Task: find which of 11 crystals of space group P-6m2 has a maximum zone-centre phonon frequency without LO shift of 360 cm⁻¹, within 10 cm⁻¹. The maximum zone-centre phonon frequency without LO shift is calculated for one candidate at a time, with LDA in CP2K 2026.2.

The table lists the mean nearest-neighbour distance for each candidate, from earlier calculations.

<table>
<tr><th>candidate</th><th>mean nearest-neighbour distance (Å)</th></tr>
<tr><td>In2SeS</td><td>2.57</td></tr>
<tr><td>B2AsN</td><td>1.73</td></tr>
<tr><td>CdSiS2</td><td>2.34</td></tr>
<tr><td>Ni2AsP</td><td>2.33</td></tr>
<tr><td>InTe</td><td>2.79</td></tr>
<tr><td>Y2GaInS6</td><td>2.49</td></tr>
<tr><td>MoSnTe4</td><td>2.88</td></tr>
<tr><td>InS</td><td>2.50</td></tr>
<tr><td>Cu2AgSn</td><td>2.50</td></tr>
<tr><td>Zn2PH</td><td>2.26</td></tr>
<tr><td>MoPBr</td><td>2.52</td></tr>
</table>

Earlier results on crystals of space group P-6m2 are used here. In that group, the maximum zone-centre phonon frequency without LO shift is mostly lower where the mean nearest-neighbour distance is larger.

Start: Zn2PH, with a maximum zone-centre phonon frequency without LO shift of 645 cm⁻¹. Above target. Next candidate: In2SeS, whose mean nearest-neighbour distance is larger at 2.57 Å. Result: 282 cm⁻¹. Too low. We choose Y2GaInS6, with a smaller mean nearest-neighbour distance of 2.49 Å. It gives 369 cm⁻¹. This crystal fits the target 360 cm⁻¹. The search ends here, after three runs.